This entry tracks a search for the share of Sc replaced by Hf that brings the volume per atom of Sc6FeSb2 (P-62m) to 22.08 Å³, within 0.08 Å³, using MACE-MPA-0 calculations in MACE. Calculations are available only at the following settings: 0, 16.7, 66.7, 83.3 and 100 %.

The first run, at 66.7 %, gives 20.88 Å³. The result lies below the target. To learn which way to move, a second run was made at 83.3 %, and it gives 20.72 Å³. The last step went the wrong way, so the next run is at 16.7 %, on the other side. It gives 21.70 Å³. The change went the right way but too little. Pushing on to 0 % gives 22.04 Å³. This is within the tolerance of the target, so the search stops here after four runs.